Calculations with PBEsol in VASP were used to find the pressure that brings the minimum direct gap of NaLi2Sb (Heusler) to 2.15 eV within 0.04 eV. Within this data set, the setting takes the values 0, 2.5, 5 and 7.5 GPa only.

A first run was made at 0 GPa. It gives 1.73 eV.

An end setting was used first and its value is too low. Only one side is left to search, and 2.5 GPa comes next, with 2.14 eV. The result agrees with the target of 2.15 eV within the tolerance, so no further runs were made.